Which of the crystals that contain cadmium has the band gap I need

Goal: find which of 10 crystals that contain cadmium comes to a band gap of 2.87 eV, within 0.10 eV. I ran r2SCAN in VASP, one candidate after another. All structures come from an earlier relaxation with PBEsol. For each candidate the mean atomic mass is already known and given here.

| candidate | structure | mean atomic mass (u) |
|---|---|---|
| ZnCdHgSe3 | P3m1 | 102.5 |
| CdSnSe2 | P4/mmm | 97.3 |
| MgCdS2 | R3m | 50.2 |
| CdCN2 | I-42d | 38.1 |
| Ca3Tl2Cd | P-3m1 | 106.9 |
| Cd3Pb5O8 | Imm2 | 93.8 |
| BeCd4Te3Se2 | Imm2 | 99.9 |
| BeCdSeS | R3m | 58.1 |
| CdSiH2O4 | Pm | 25.8 |
| CdRuP2 | R3m | 68.9 |

In earlier results for crystals that contain cadmium, the band gap is mostly smaller when the mean atomic mass is higher. This trend guides the choice. For BeCd4Te3Se2, the first one I calculated, the band gap is 1.20 eV. Since the result is below the target, I picked BeCdSeS, with a lower mean atomic mass of 58.1 u. Its result is 1.64 eV. That is too low, so next is a crystal with a lower mean atomic mass: CdSiH2O4, with 25.8 u. It gives 2.90 eV. This is the crystal I was looking for, so the search ends here.